**A search among crystals that contain indium for a chosen bulk modulus**

The task: among 12 crystals that contain indium, find one with a bulk modulus of 24.40 GPa, within 4.00 GPa. Each candidate is calculated in turn with PET-OMat-S in UPET. The mean nearest-neighbour distance of every candidate is known from earlier calculations. Here they are.

| candidate | mean nearest-neighbour distance (Å) |
|---|---|
| Sc2GaInN4 (Cmmm) | 2.2098 |
| In2Cu2Te3S (C2) | 2.4877 |
| In3Ni2Cu2Sn (Pmm2) | 2.6034 |
| InPb (R-3m) | 3.4530 |
| In3Cu4Sn (Pmm2) | 2.6301 |
| In3AsP2 (C222) | 2.6006 |
| In8AsN7 (Fmm2) | 2.2141 |
| AlGa2In2As5 (I-4m2) | 2.5370 |
| AlGaIn2P4 (P3m1) | 2.4495 |
| GaIn3Sb2As2 (R3m) | 2.6893 |
| ZnGaInTe4 (I-4) | 2.7077 |
| YAlIn2N4 (Pm) | 2.0562 |

A rule from earlier results applies to crystals that contain indium. Those with a larger mean nearest-neighbour distance mostly have a lower bulk modulus. So the mean nearest-neighbour distance guides the choice. The first candidate is In3Ni2Cu2Sn. Its bulk modulus comes out at 83.47 GPa. The value is above the target. Next is ZnGaInTe4, with a larger mean nearest-neighbour distance of 2.7077 Å. It gives 27.04 GPa. This is within the tolerance. It is the crystal we were looking for.